For CsO2 (I4/mmm), which pressure gives a lattice parameter c of 6.8529 Å within 0.0200 Å? Calculations with PBEsol in VASP answer this. The run grid is fixed at 0, 2, 4 and 6 GPa. Points between these settings cannot be run.

Start at 2 GPa. Result: 7.0032 Å. It is known that pressure usually shortens the lattice parameters. The value is too high, so 4 GPa is the next setting. It gives 6.9028 Å. The last step went the right way but not far enough. Next is 6 GPa, further on. It gives 6.8247 Å. The target 6.8529 Å sits between the results for 4 GPa and 6 GPa. These settings are neighbours, and no setting lies between them. Neither result is within the tolerance. Best result: 6.8247 Å, from 6 GPa. Estimated crossing point on a straight line: about 5.3 GPa.